The goal is the biaxial strain in the (0001) plane that brings the strain normal to the plane of ZrTi3N4 (R-3m) to -1.17 %, with a tolerance of 0.10 %. The runs use PBEsol in VASP. For this question, the workflow performs runs at -1.6, -0.8, +0.8 and +1.6 % and at no intermediate setting.

Starting at -0.8 %, the calculation gives 0.62 %. The current result is too high, and a crystal that is stretched in a plane usually gets thinner across it. The next run therefore uses +0.8 % and yields -0.61 %. The last two runs, joined by a straight line, point to roughly +1.53 %. At +1.6 %, the nearest available setting, the result is -1.22 %. This value falls within the tolerance, and the search concludes.